Using PW91 in GPAW 26.7.0, the effective hole mass is calculated for one candidate after another, in order to find which of 12 crystals of three elements reaches 1.3 mₑ within 0.1 mₑ. The band gap of each candidate is known from earlier calculations and is listed below.

```
candidate	band gap (eV)
HfGeO4 (Cmmm)	1.45
Ba2SrO3 (P-3m1)	2.47
CsLi3S2 (P-3m1)	2.69
ScInN2 (R-3m)	1.89
LiPSe2 (Cc)	0.82
BaMgS2 (R-3m)	1.99
GaAlP2 (P-4m2)	1.64
AlIn2N3 (I-4m2)	0.44
Mg3AsP (Cmme)	0.55
HfSiC2 (P6_3mc)	1.04
KTaO3 (R-3)	4.47
Ga4As3P (P3m1)	0.37
```

Among crystals of three elements, a larger band gap has in earlier results mostly gone with a larger effective hole mass, and the search is guided accordingly.

The search begins with ScInN2. Its effective hole mass is calculated to be 0.4 mₑ. Since the value is too low, a candidate with a larger band gap is chosen, namely CsLi3S2 (2.69 eV). The calculation gives 2.7 mₑ. A straight line through the last two results puts the target at a band gap of about 2.20 eV. Of the crystals left, BaMgS2 comes nearest, with 1.99 eV. It gives 0.5 mₑ. The last two results, joined by a straight line, point to a band gap of about 2.24 eV. The nearest candidate left is Ba2SrO3 (2.47 eV), which gives 1.3 mₑ. This lies within the tolerance, and the crystal is accordingly the one sought.